A crystal with an electron affinity of 5.89 eV (tolerance 0.08 eV) is sought among 8 films that contain tin. Each candidate is calculated in turn, using PBE in GPAW 26.7.0. The calculations used structures previously relaxed with LDA. For reference, the band gap of each candidate, known from previous calculations, is tabulated here.

```
candidate	crystal structure	film	band gap (eV)
SnPbTe2(11-20)	R-3m	8.9 Å	0.6
ZnSnP2(110)	I-42d	7.9 Å	0.7
SiSn(100)	Pmma	16.6 Å, H-capped	0.6
ZrSnS4(110)	Imma	10.2 Å	1.2
ZnSnSb2(110)	I-42d	4.4 Å	0.5
ZnSnO3(001)	C2/m	11.6 Å	1.7
Si3GeSnC3(11-20)	P3m1	6.7 Å	0.4
TiSnO4(100)	I-4m2	5.7 Å	2.1
```

For films that contain tin, a larger band gap has mostly been found together with a larger electron affinity in earlier results. The next candidate was selected on this basis.

The search begins with ZnSnSb2(110), which gives 4.25 eV. Since the result is too low, ZnSnO3(001) follows, its band gap being larger at 1.7 eV. It gives 6.00 eV. This is too high, so a crystal with a smaller band gap is taken next: ZnSnP2(110), with 0.7 eV. It gives 4.42 eV. The value falls short of the target. A larger band gap is chosen, that of ZrSnS4(110) (1.2 eV), giving 4.94 eV. End of search, target 5.89 eV. The band gap of the wanted crystal is placed between 1.2 eV and 1.7 eV by the results so far and by the guiding rule. None of the remaining candidates has a band gap in this interval. Of the crystals computed, ZnSnO3(001) came closest, with 6.00 eV.